**Selecting a crystal with a target Fermi velocity from crystals that contain indium**

To identify a crystal with a Fermi velocity of 9.48 ×10⁵ m/s (tolerance 0.30 ×10⁵ m/s) among 10 crystals that contain indium, revTPSS calculations were run in VASP for one candidate at a time. All crystal structures had been relaxed with PBE before these calculations. The mean atomic mass was already known for every candidate and is listed below.

```
candidate         mean atomic mass (u)
AlInBi2 (Pmmm)                  139.94
InCoCu2 (P4/mmm)                 75.21
Zn3In (Pmm2)                     77.74
InBBiP (Pmm2)                    91.40
VInSnC (P3m1)                    74.12
In2CO (R-3m)                     64.41
InTlSeS (P4/mmm)                107.56
NaInO (P4/mmm)                   51.27
InFe2Co (P4/mmm)                 71.36
InAlSb2 (Pmm2)                   96.33
```

Earlier results for crystals that contain indium had shown a tendency for those with a higher mean atomic mass to have a higher Fermi velocity as well, and the search made use of this.

1. The first candidate was InFe2Co, for which the Fermi velocity came out as 2.98 ×10⁵ m/s.
2. The value was below the target. A crystal with a higher mean atomic mass, AlInBi2 at 139.94 u, was calculated next and yielded 9.77 ×10⁵ m/s.

This crystal met the requirement, and the search ended after two runs.